# Screening crystals of space group R3m that contain bromine for a chosen minimum optical phonon frequency

The target is a minimum optical phonon frequency of 56.23 cm⁻¹, within 0.70 cm⁻¹. The candidates are 8 crystals of space group R3m that contain bromine. Each run uses PBE+D3(BJ) in VASP on one candidate. The bulk modulus of each candidate is known from earlier calculations. The table lists these values.

\begin{tabular}{lr}
\hline
candidate & bulk modulus (GPa) \\
\hline
Ga2PBr & 27 \\
Zn2PBr & 37 \\
Mg2PBr & 32 \\
MoAsBr & 57 \\
Mg2AsBr & 30 \\
In2PBr & 22 \\
Al2PBr & 26 \\
Mg2SbBr & 24 \\
\hline
\end{tabular}

For crystals of space group R3m that contain bromine, earlier results link bulk modulus and minimum optical phonon frequency. A higher value of one mostly comes with a higher value of the other. The choice of candidates follows this.

The search starts with Al2PBr. The result is 49.31 cm⁻¹. This is below the target. The next crystal is Ga2PBr, whose bulk modulus of 27 GPa is higher. It gives 39.76 cm⁻¹. Contrary to the rule of thumb, Ga2PBr moved the result away from the target. Other factors besides the bulk modulus play a part. The search goes on from here. To bring the result up, Mg2PBr was tried, having a higher bulk modulus of 32 GPa. It gives 55.75 cm⁻¹. This value is close enough to the target. No further crystal is checked.